Runs with PET-OMat-S in UPET are used to locate the strain along [001] under uniaxial stress at which the volume per atom of NiCuAgSn (Pmm2) equals 15.64 Å³, within 0.02 Å³. Available settings for the runs: -3, -1.5, 0, +1.5 and +3 %. No other values can be run.

The first calculation, at 0 %, yields 15.48 Å³.
Current value: too low. Since stretching a crystal usually gives it more volume, the next setting is +3 %. Result: 15.63 Å³.
The target was 15.64 Å³, and this result is within tolerance. Done.